# Finding the strain along [0001] under uniaxial stress that gives TaNbCN (R-3m) a chosen mean nearest-neighbour distance

Our target is a mean nearest-neighbour distance of 2.2100 Å for TaNbCN (R-3m), with a tolerance of 0.0006 Å. The setting we vary is the strain along [0001] under uniaxial stress, and each run uses PET-OMat-S in UPET 0.3.1. Only the settings 0, +1.2, +2.4 and +3.6 % can be used for runs.

We start at 0 % and obtain 2.2053 Å. The next run uses +1.2 %. It was chosen because the value so far is too low and because stretching a crystal usually moves its atoms apart. The result is 2.2082 Å. A straight line through the last two runs reaches the target at about +1.9 %. The nearest setting available is +2.4 %, which gives 2.2112 Å. Since +1.2 % and +2.4 % are neighbours and their results enclose 2.2100 Å without either being within the tolerance, no available setting satisfies the criterion. The closest result, 2.2112 Å, comes from +2.4 %. A straight line drawn between the two results meets the target at about +1.9 %.